We wish to know the biaxial strain in the (0001) plane at which the volume per atom of NaLiS2 (P6_3/mmc) comes to 19.842 Å³, give or take 0.100 Å³. Calculations with revTPSS, carried out in VASP, will settle the question. It should be borne in mind that the computations are limited to -3, -1.5, 0, +1.5 and +3 %.

A first calculation at 0 % yields 19.579 Å³.

Our value is too low at this stage. Since stretching a crystal usually gives it more volume, the next setting to try is +3 %, and it gives 20.530 Å³.

A linear estimate from the last two runs puts the target at roughly +0.8 %. The nearest setting we can use is +1.5 %, and there the result is 20.062 Å³.

Between 0 % and +1.5 % there are no further settings, and although their results straddle 19.842 Å³, neither is close enough. We report +1.5 % as the closest, at 20.062 Å³. Drawing a straight line between the two results, the target would be met at about +0.8 %.

The table that follows lists each run in turn, in the order in which it was made.

| strain (%) | volume per atom (Å³) |
|---|---|
| 0 | 19.579 |
| 3 | 20.530 |
| 1.5 | 20.062 |